The pressure at which Mg2Sn (Fm-3m) reaches a chosen shortest interatomic distance

The task is to find the pressure at which the shortest interatomic distance of Mg2Sn (Fm-3m) reaches 2.976 Å, within 0.010 Å. We answer it with r2SCAN calculations in the unnamed code. Here the available settings are -2, -1, 0, 0.9, 2.1, 4.5, 9, 15, 22.5 and 30 GPa, and results exist for no others.

Starting at 15 GPa, the result is 2.728 Å.

As the value we have is too low, we use the fact that pressure usually brings the atoms closer together to decide where to go next. This points to 4.5 GPa, for which the calculation gives 2.848 Å.

A straight line through the last two runs reaches the target at about -6.70 GPa. The nearest available setting is -2 GPa, which gives 2.975 Å.

That is close enough to the target, and the search is complete after three runs.